**Which of the crystals that contain magnesium has the wanted minimum direct gap**

We seek, among 10 crystals that contain magnesium, a crystal with a minimum direct gap of 0.6 eV. A deviation of 0.1 eV is accepted. Each candidate is calculated separately with PBE, using Quantum ESPRESSO. The geometries were not relaxed with the same method. They had been relaxed with PBEsol in advance. For every candidate, the mean atomic mass is already known. The table lists it.

```
candidate,structure,mean atomic mass (u)
RbMg4ScAs4,P2/m,52.7
SrMgZrHfO6,Pmm2,47.8
MgGaInO4,R3m,39.0
MgSiO3,Imm2,20.1
MgSiO3,R3c,20.1
MgGeO3,C2/c,29.0
MgS,NiAs type,28.2
MgGeO3,Pnma,29.0
MgMnO3,R-3,25.4
Mg2SeS,P-4m2,39.9
```

Earlier results for crystals that contain magnesium show a pattern. Those with a higher mean atomic mass mostly have a smaller minimum direct gap. This guides the choice of candidates.

We begin with MgMnO3. The result is 2.0 eV.

Too high. We move to a higher mean atomic mass and select MgGaInO4, with 39.0 u. There the value is 2.3 eV.

The result for MgGaInO4 moved away from the target, against the rule of thumb. The mean atomic mass is not all that counts. The search continues. Because the last result exceeds the target, SrMgZrHfO6 is taken next for its higher mean atomic mass of 47.8 u. Its result is 3.3 eV.

The rule of thumb fails for SrMgZrHfO6. Its result lies further from the target. So the mean atomic mass is only a partial guide, and the search continues. Since the result is too high, a higher mean atomic mass is required. The candidate RbMg4ScAs4 (52.7 u) gives 0.6 eV.

This is the crystal we were looking for.